### Control of the change in volume per atom of NiPt3Si3Ge (Pm) by pressure

We searched for the pressure at which the change in volume per atom of NiPt3Si3Ge (Pm) equals −2.318 % to within 0.300 %. All runs used PET-OMat-S as implemented in UPET 0.3.1. Only the settings 4, 8, 12 and 16 GPa can be computed.

A first calculation at 12 GPa yielded −6.122 %.
Since one run alone gives no direction and the value was too low, a second run followed at 16 GPa. It yielded −7.722 %.
From the last two runs, a linear estimate puts the target at about 2.5 GPa. The run at the nearest setting, 4 GPa, yielded −2.338 %.
This meets the tolerance. In total, the search required three runs.